### Selecting one of the crystals of two elements by its effective electron mass

This section searches 13 crystals of two elements for an effective electron mass of 0.420 mₑ, with a tolerance of 0.020 mₑ. The effective electron mass is calculated for each candidate in turn, with HSE06 in VASP.

The following values of minimum direct gap come from earlier calculations on the candidates.

| candidate | structure | minimum direct gap (eV) |
|---|---|---|
| CaO | rock salt | 5.7 |
| GeS2 | I-42d | 3.9 |
| GeTe | R3m | 1.0 |
| ZnSe | zinc blende | 2.4 |
| MgS | wurtzite | 4.5 |
| AlN | wurtzite | 5.6 |
| SrSe | CsCl type | 2.2 |
| BeSe | NiAs type | 3.3 |
| SnS2 | Fd-3m | 2.3 |
| Nb2O5 | C2/m | 4.5 |
| ZnTe | P6_422 | 1.3 |
| SrO | rock salt | 4.9 |
| GeO2 | I-42d | 6.0 |

Among crystals of two elements, a larger minimum direct gap has mostly gone with a larger effective electron mass in earlier results, and the search uses this as a guide.

1. For the first candidate, SrO, the result is 0.502 mₑ.
2. Too high, so GeS2 is tried next, with a smaller minimum direct gap of 3.9 eV. Its result is 0.720 mₑ.
3. The result for GeS2 moved away from the target, against the rule of thumb, so the minimum direct gap is not all that counts. The search continues. Since the value is too high, the search turns to a smaller minimum direct gap, choosing GeTe (1.0 eV). It gives 0.188 mₑ.
4. By a linear estimate from the last two results, the target lies near a minimum direct gap of 2.3 eV. The closest remaining candidate is SnS2 (2.3 eV), which gives 0.420 mₑ.

With this result the target is met, and the search among the crystals is complete.